Ionisation energy as a criterion for choosing among films with (100) faces that contain phosphorus

The aim is to identify, among 12 films with (100) faces that contain phosphorus, a crystal with an ionisation energy within 0.060 eV of 4.953 eV. The ionisation energy is obtained with HSE06@PBE in GPAW 26.7.0 for a single candidate at a time. All structures used here were first relaxed with PBEsol.

For each of the candidates, the band gap is already known from previous calculations and is shown below.

```
candidate,crystal structure,film,band gap (eV)
Ga3As2P(100),Pmn2_1,5.9 Å,0.860
Al5As2P3(100),Imm2,5.9 Å,0.953
Al2InAs2P(100),I-4m2,4.1 Å,2.229
LiZnPS4(100),I-4,11.4 Å,3.778
GaInP2(100),Pmn2_1,10.0 Å,1.683
Al2Ga2P2NCl3(100),–,"10 Å, N at the surface",3.025
Al2InAsP2(100),Imm2,8.0 Å,2.031
AlGa2As2P(100),I-4m2,5.9 Å,0.853
Ga3AsP2(100),Cmc2_1,17.5 Å,1.900
Al3In2P5(100),Imm2,4.0 Å,2.806
Al5As4P(100),I-4,8.9 Å,0.448
Al3Sb2P(100),Imm2,6.3 Å,0.637
```

Earlier results for films with (100) faces that contain phosphorus show that those with a larger band gap mostly have a higher ionisation energy. This guides the choice of candidates. AlGa2As2P(100) is calculated first and gives 5.609 eV. This is too high, so a crystal with a smaller band gap is taken next: Al5As4P(100), whose band gap is 0.448 eV. It gives 4.936 eV. The search thus ends with this crystal, whose value matches the target of 4.953 eV within the tolerance.